**A worked search through crystals of space group Imm2 for a given net spin moment per atom**

Here it is shown how one of 14 crystals of space group Imm2 can be found with a net spin moment per atom within 0.05 μB of 0.46 μB. Each calculation is made with PBEsol in VASP and covers a single candidate.

The table below gives the mean nearest-neighbour distance for each candidate, as obtained in earlier calculations.

```
candidate	mean nearest-neighbour distance (Å)
Ni3Au	2.4818
TaNbCr2O8	1.9348
ZrNbCrN3	2.1185
ZrRuSnPbO6	2.0856
FeNi2Pt2	2.4665
LaSmPt2Rh2	2.8379
Zr4Hf2TiNbO16	2.0359
SrZrFe2O6	1.9843
HfTi2TaO8	1.9841
CrCd2Ge2	2.6167
Co3Ag	2.4264
NiCuRh	2.5377
FeNiPt	2.5559
FeCoPt	2.5514
```

Earlier results for crystals of space group Imm2 show that those with a larger mean nearest-neighbour distance mostly have a larger net spin moment per atom. This is used to guide the choice of the next candidate.

To begin with, the net spin moment per atom of FeCoPt is calculated. It is 1.57 μB.

A smaller mean nearest-neighbour distance should bring the value down, so TaNbCr2O8 is chosen, with 1.9348 Å. Its result is 0.50 μB.

The target, 0.46 μB, is met within the tolerance, so the search ends with this crystal after two runs.